This section searches 10 crystals of space group Cm for one with a minimum direct gap of 1.929 eV, within 0.100 eV, calculating one candidate at a time with PBEsol in Quantum ESPRESSO 7.5. The crystal structures were relaxed with r2SCAN before these calculations. Below, each candidate appears with its known mean atomic mass.

```
candidate    mean atomic mass (u)
HgPb3Se2S2                    131
Sc2Ge2Te3S2                    76
TaNbO5                         51
NbVO5                          32
ScAl3N4                        23
V2O5                           26
ScGaIn2N4                      50
Zn2CdHgS4                      72
Ge2Sb2Te3S2                    93
Ta2O5                          63
```

For crystals of space group Cm, earlier results point to a trend: a higher mean atomic mass mostly comes with a smaller minimum direct gap. The choice of candidates follows it. The search begins with Sc2Ge2Te3S2, which gives 0.642 eV. Since the result is too low, the next candidate has a lower mean atomic mass. NbVO5, with 32 u, gives 1.965 eV. This is the crystal that was looked for, and the search ends here.